**Step by step: choosing the strain along [001] under uniaxial stress for a wanted uniaxial stress in MgO (rock salt)**

The task was to find the strain along [001] under uniaxial stress that brought the uniaxial stress of MgO (rock salt) to -4.280 GPa, within 0.400 GPa. Each run was a PET-OMAD-S calculation done in UPET 0.3.1. We restricted ourselves to -1.6, -0.8, +0.8 and +1.6 %, because no calculations could be carried out at any other setting.

We began with a run at +0.8 %, which gave 1.891 GPa.

At this point the value was too high. We knew that more stretching needs more tensile stress, so we chose -1.6 % as the next setting, on the side that this pointed to. It gave -4.394 GPa.

This was within the tolerance, so the search stopped here.

By interpolating between the runs, we found that the value would be exactly -4.280 GPa at about -1.556 %.